### Which of the crystals that contain zirconium has the wanted effective hole mass

Target: an effective hole mass of 1.021 mₑ, within 0.040 mₑ. Candidates: 12 crystals that contain zirconium. Each is calculated in turn with PBE in CP2K. The table lists the minimum direct gap of each candidate, taken from earlier calculations.

| candidate | structure | minimum direct gap (eV) |
|---|---|---|
| Sr3Zr2PbO9 | P4/mmm | 1.374 |
| ZrAl2PbO6 | R32 | 2.792 |
| KLaZrHfO6 | I-4 | 3.683 |
| Zr2HfGeO8 | I-4 | 4.208 |
| Zr3Sn3N8 | P-6 | 0.974 |
| Ba4Zr3HfO12 | Im-3m | 3.220 |
| ZrHfTiSiO8 | I-4m2 | 3.612 |
| ZrHfSi2S8 | I-4m2 | 1.619 |
| Zr3Si3N8 | R3 | 2.441 |
| Y2ZrHgO6 | P2_1/c | 2.404 |
| ZrSi7C8 | R3m | 1.036 |
| ZrSi2GeO8 | Imm2 | 2.182 |

Earlier results for crystals that contain zirconium show that those with a larger minimum direct gap mostly have a larger effective hole mass. This guides the choice of candidate.

First: ZrAl2PbO6. Result: 1.316 mₑ. The last result is too high. A smaller minimum direct gap points to Y2ZrHgO6 (2.404 eV), which gives 1.587 mₑ. Y2ZrHgO6 goes against the rule of thumb: its result lies further from the target. The minimum direct gap alone does not decide. The search goes on. Since the value is too high, ZrHfSi2S8 is tried next for its smaller minimum direct gap of 1.619 eV. It gives 1.015 mₑ. A match. Search finished after three runs.